The aim is to find the uniaxial strain along z at which the shortest interatomic distance of CdGeAs2 (chalcopyrite) comes to 2.414 Å, within 0.001 Å, using LDA calculations in the unnamed plane-wave code. Calculations can be carried out only at the following settings: -2.25, -1.5, -0.75 and 0 %.

A first run at 0 % yields 2.426 Å. It is known that stretching a crystal usually moves its atoms apart. With the current value too high, the search moves to -0.75 %, and the run returns 2.420 Å. Next, a linear estimate through the last two runs gives about -1.50 %, so the run is made at -1.5 %, the nearest available. It gives 2.414 Å. This meets the target of 2.414 Å within the tolerance, and no further runs are needed after three runs.

Listed in the following table are all runs, in the order they were made.

| strain (%) | shortest distance (Å) |
|---|---|
| 0 | 2.426 |
| -0.75 | 2.420 |
| -1.5 | 2.414 |